The question was what strain along [010] under uniaxial stress brings the transverse strain of Al3InN4 (Cm) to 0.346 %, give or take 0.040 %. I searched for the answer with r2SCAN in VASP. I can't choose the setting freely. The runs can be done at -1.5, -0.75, +0.75 and +1.5 % and at no other values.

At -0.75 %, the first result was 0.187 %.

The value so far was too low. Since a crystal that is stretched in one direction usually shrinks across it, I knew which side to go to, and the next run at -1.5 % gave 0.370 %.

Close enough to the target, so I stopped here.

Interpolating between the runs, exactly 0.346 % would be reached at about -1.402 %.